The task here is to find the biaxial strain in the (001) plane at which the density of Bi2S3 (Pnma) comes to 6.836 g/cm³, within 0.020 g/cm³. We answer it by calculation with r2SCAN+D3(BJ) in VASP. Calculations are available only at the following settings: -2.4, -1.2, 0, +1.2 and +2.4 %.

The first run, at +1.2 %, gives 6.716 g/cm³. It helps here to recall that stretching a crystal usually lowers its density. The value obtained so far is too low, so the next run uses 0 %, on the side this indicates, and yields 6.824 g/cm³. This is close enough to the target, and no further run is needed.